Target mean nearest-neighbour distance of Al5CuWMo (P4/mmm): scan over biaxial strain in the (001) plane

The question was at which biaxial strain in the (001) plane the mean nearest-neighbour distance of Al5CuWMo (P4/mmm) would come to 2.711 Å, with a tolerance of 0.004 Å. Calculations with PBE in VASP 6.6.1 were used to answer it. Only the settings -1.6, -0.8, 0, +0.8 and +1.6 % were accessible to the calculations.

We started at -0.8 %, which gave 2.650 Å.

The next setting followed from physics: stretching a crystal usually moves its atoms apart. As the value was too low, we ran +0.8 %, which gave 2.693 Å.

A straight line through the last two runs reached the target at about +1.47 %. The nearest available setting was +1.6 %, which gave 2.714 Å.

This met the requirement, and no further runs were made.